The task was to set the share of H replaced by I so that LiH (rock salt) had a Debye temperature of 378.49 K, within 50.00 K. Calculations with LDA in Quantum ESPRESSO answered it. The available settings were 0, 25, 75 and 100 %. No others could be used.

The first run was at 0 %. It gave 1234.92 K.

The first run sat at the edge of the available settings, and its value came out too high. That left one side to search. 25 % came next and gave 411.59 K.

This was within the tolerance. The search stopped.